How to pick, from crystals that contain magnesium, a crystal with a given band gap

This search asks which of 14 crystals that contain magnesium reaches a band gap of 2.92 eV, with a tolerance of 0.20 eV. The calculations use WC in Quantum ESPRESSO 7.5 and treat the candidates one by one. For these calculations we started from crystal structures that had been relaxed with PBE. Before calculating anything, we collect the known mean atomic mass of every candidate in a table.

| candidate | mean atomic mass (u) |
|---|---|
| MgZn3Cd2O6 (P31m) | 45 |
| MgTi2GeO6 (R3) | 29 |
| Mg3AlBS6 (Pmn2_1) | 28 |
| MgTi2O5 (Pmmn) | 25 |
| MgTi2O5 (Cmc2_1) | 25 |
| SrMg2N2 (P-3m1) | 33 |
| MgV2O6 (C2/m) | 25 |
| Sr2MgIrO6 (Fm-3m) | 49 |
| MgMnO2 (P3m1) | 28 |
| Ca3MgF8 (Pm-3m) | 25 |
| MgAuP (P-62m) | 84 |
| MgF2 (fluorite) | 21 |
| Mg5TeSe4 (I-4m2) | 57 |
| Mg5SeS4 (R3m) | 33 |

A helpful pattern comes from earlier results for crystals that contain magnesium: when the mean atomic mass is higher, the band gap is mostly smaller. We use this to decide where to look.

A first calculation for MgMnO2 gives 0.00 eV. To bring the value up toward the target, we pick a crystal with a lower mean atomic mass, namely MgF2 with 21 u. It yields 5.98 eV. The result is too high. Following our rule, we turn to MgTi2O5 (Pmmn), which has a higher mean atomic mass of 25 u, and obtain 3.08 eV. That is close enough to 2.92 eV, which makes this crystal the one we wanted. We needed three runs to find it.